There are 11 films with (010) faces that contain phosphorus to choose from. The aim is an ionisation energy of 6.36 eV, within 0.02 eV. Candidates are calculated one after the other with PBE0@PBE in GPAW. Each structure had first been relaxed with a different method, PBE.

Earlier calculations give the band gap for every candidate. The following table lists them.

| candidate | crystal structure | film | band gap (eV) |
|---|---|---|---|
| AlGa2P2N(010) | Cm | 7.3 Å | 3.25 |
| Al2GaP3(010) | Imm2 | 17.5 Å | 2.51 |
| Al2GaAsP2(010) | Imm2 | 3.9 Å | 3.32 |
| Ga5AsP4(010) | Cm | 7.9 Å | 2.59 |
| Al2AsP(010) | Cm | 6.0 Å | 1.65 |
| AlGa2P3(010) | Imm2 | 17.5 Å | 2.52 |
| AlGaInP3(010) | Cm | 4.0 Å | 3.53 |
| RuP4(010) | P-1 | 13.2 Å | 1.42 |
| AlIn2As2P(010) | Cm | 8.4 Å | 2.55 |
| Si2P2O(010) | Cmc2_1 | 9.5 Å | 2.51 |
| Al3BP4(010) | Cm | 3.7 Å | 3.25 |

Earlier results for films with (010) faces that contain phosphorus show a pattern. Those with a larger band gap mostly have a higher ionisation energy. This guides the choice of candidates.

The first candidate is Al2AsP(010). Its ionisation energy comes out as 6.24 eV. The value is too low. A larger band gap is called for, so Al2GaP3(010) comes next (2.51 eV). The result is 6.35 eV. The search is complete after two runs. This is the crystal sought.